At which biaxial strain in the (0001) plane does the in-plane stress of LaNdO3 (P3m1) come to -1.19 GPa, within 0.20 GPa? This was determined from SevenNet-0+D3(BJ) calculations in SevenNet. Runs can only be performed at the following settings: -1, -0.5, +0.5 and +1 %.

At +0.5 %, a value of 1.04 GPa is obtained.

The value so far is too high. Since more stretching needs more tensile stress, the next run uses -0.5 %, which gives -1.06 GPa.

The target is reached at -0.5 %, where -1.06 GPa is obtained. This took two runs.